**Screening crystals that contain hafnium for a wanted band gap**

This search goes through 9 crystals that contain hafnium to find one with a band gap of 0.778 eV, within 0.030 eV. The band gap is calculated for one candidate at a time, using optB88-vdW in CP2K. We relaxed the structures with PBE+D3(BJ) first and then ran the calculations on them. Here are the candidates with their known mean atomic mass:

```json
[
  {"candidate": "Hf3TeSe2S3", "structure": "P31m", "mean atomic mass (u)": 101.9},
  {"candidate": "HfTeS", "structure": "P-6m2", "mean atomic mass (u)": 112.7},
  {"candidate": "HfPtTe2Se2", "structure": "Pm", "mean atomic mass (u)": 131.1},
  {"candidate": "HfSeS", "structure": "P3m1", "mean atomic mass (u)": 96.5},
  {"candidate": "ZrHfSn2S8", "structure": "Pm", "mean atomic mass (u)": 63.6},
  {"candidate": "ZrHfSnSe6", "structure": "P3m1", "mean atomic mass (u)": 95.8},
  {"candidate": "Zr2Hf2Te3Se5", "structure": "Pm", "mean atomic mass (u)": 109.8},
  {"candidate": "Hf3TiS8", "structure": "P2/m", "mean atomic mass (u)": 70.0},
  {"candidate": "ZrHfTeSe3", "structure": "P2_1/m", "mean atomic mass (u)": 105.7}
]
```

For crystals that contain hafnium, earlier results suggest that the mean atomic mass and the band gap tend to move in opposite directions: a higher mean atomic mass mostly means a smaller band gap. That guides which candidate to try.

The first candidate, Hf3TeSe2S3, gives 0.400 eV. Too low, so the next candidate should have a lower mean atomic mass. We take Hf3TiS8 (70.0 u) and get 0.387 eV. Hf3TiS8 does not follow the rule of thumb: its result moved away from the target. So the mean atomic mass is not everything, and we continue. Since that falls short, we go for a lower mean atomic mass. ZrHfSn2S8, with a mean atomic mass of 63.6 u, gives 0.786 eV. So this crystal matches within the tolerance, and the search stops here.